The task is to find, among 13 crystals that contain silver, a crystal with a volume per atom of 17.298 Å³, give or take 0.800 Å³. We compute the candidates one by one with PBEsol in VASP 6.6.1.

Known values of the mean atomic mass for the candidates:

```
candidate,structure,mean atomic mass (u)
LiAg3I4,P-43m,105
TiCuAgW,P4mm,101
K4AlAgSn2,C2/m,66
AgBF4,Cmcm,32
AgMo2BiO8,I-4,53
NbAg,P4/nmm,100
InAgSn2,P-3m1,115
GaAgO2,P6_3/mmc,52
CoAg5Pd3Sn3,P3m1,106
NiCu4AgBi2,Pm,105
KAgH2O2,Pm,30
CdCuAg,Imma,95
Ti3Ag,P6_3/mmc,63
```

We use a trend from earlier results for crystals that contain silver: where the mean atomic mass is higher, the volume per atom is mostly larger.

We start with CdCuAg, which gives 16.420 Å³. Too low. Next is TiCuAgW, whose mean atomic mass is higher, at 101 u. The result is 14.961 Å³. The result for TiCuAgW moved away from the target, against the rule of thumb. So the mean atomic mass is not all that counts. We continue. Since the result is too low, the next candidate has a higher mean atomic mass: CoAg5Pd3Sn3, at 106 u, giving 16.760 Å³. So CoAg5Pd3Sn3 is the answer, with 16.760 Å³. It took three runs.